### Screening of crystals that contain tellurium for a target Debye temperature

Among 11 crystals that contain tellurium, the one with a Debye temperature of 238 K, within 4 K, is sought. The Debye temperature is calculated for one candidate at a time with LDA in CP2K.

The candidates are listed below together with their mean atomic masses, which are known in advance.

| candidate | structure | mean atomic mass (u) |
|---|---|---|
| Hg4TeSe3 | Pmm2 | 145.9 |
| ZnCdTe2 | P3m1 | 108.2 |
| Zn2TeSe | P-4m2 | 84.3 |
| In2Te5 | I4/m | 123.9 |
| Zn2TeSe | P3m1 | 84.3 |
| Cd2TeSe | P3m1 | 107.8 |
| CuTe | rock salt | 95.6 |
| ZnHg2Te3 | Imm2 | 141.6 |
| GeSn2TeSe3 | Cm | 96.4 |
| GeSnTeSe | R3m | 99.5 |
| Cd2TeS | Pmn2_1 | 96.1 |

For crystals that contain tellurium, a higher mean atomic mass has been found in earlier results to go mostly with a lower Debye temperature, and the selection was guided accordingly.

The search is started with Zn2TeSe (P-4m2), which gives 255 K. As the value exceeds the target, a candidate with a higher mean atomic mass is chosen, namely CuTe (95.6 u), which yields 239 K. This is within the tolerance of the target, 238 K, and this crystal is therefore identified as the one sought. The search ended after two runs.